### Finding a crystal with the right density among crystals of space group Pm that contain silicon

The task is to find, among 11 crystals of space group Pm that contain silicon, a crystal with a density of 8.6 g/cm³, to within 0.3 g/cm³, calculating one candidate at a time with PET-OMat-S in UPET 0.3.1.

To guide the choice, this is the mean atomic mass of every candidate, already known:

```
candidate    mean atomic mass (u)
Ni3PdRu4Si4                    67
VCo8Si2Ge                      54
Si4GeSn2C                      54
SiGe3Sn2N8                     43
Co3PtSi2Sn2                    83
TaNi6Ir2Si3                    83
NiPdPt2Si4                     83
ZrNi2IrSi4                     64
SiGeSn2                        85
Si4GeSn2C5                     40
Ir4SiGe3                      127
```

We lean on earlier results for crystals of space group Pm that contain silicon here, which show that those with a higher mean atomic mass mostly also have a higher density.

The first calculation is for TaNi6Ir2Si3, and the result is 11.2 g/cm³.

We're above the target, so we pick Ni3PdRu4Si4, whose mean atomic mass of 67 u is lower. That gives 8.8 g/cm³.

With 8.8 g/cm³, Ni3PdRu4Si4 meets the target of 8.6 g/cm³. The search took two runs.